The aim of this numerical experiment is to find, among 15 crystals of space group I4mm, one whose density is 2.76 g/cm³ within 0.20 g/cm³. The density is calculated with PBEsol in the unnamed plane-wave code, one candidate at a time. The table below gives the known mean atomic mass of all candidates.

```
candidate	mean atomic mass (u)
KBr	60
GaN	42
HCl	18
SrZnIn3	99
Al	27
MoSe	87
CaSe	60
ZrAgAu	132
InP	73
TiAl3	32
BaTe	132
Sn3Se	109
CeRhSi3	65
LaIrSi3	83
Co5Ge7	67
```

Since earlier results for crystals of space group I4mm show a higher density mostly accompanying a higher mean atomic mass, this relation serves as a guide in the search.

The calculation for Sn3Se, the first candidate, yields 7.38 g/cm³.

This is too high, so the next candidate should have a lower mean atomic mass. We choose GaN, whose mean atomic mass is 42 u, and obtain 7.12 g/cm³.

The result is above the target, so we continue with Al, a candidate with a lower mean atomic mass (27 u), and obtain 2.70 g/cm³.

This lies within the tolerance around the target of 2.76 g/cm³, so this crystal is the one sought, found after three runs.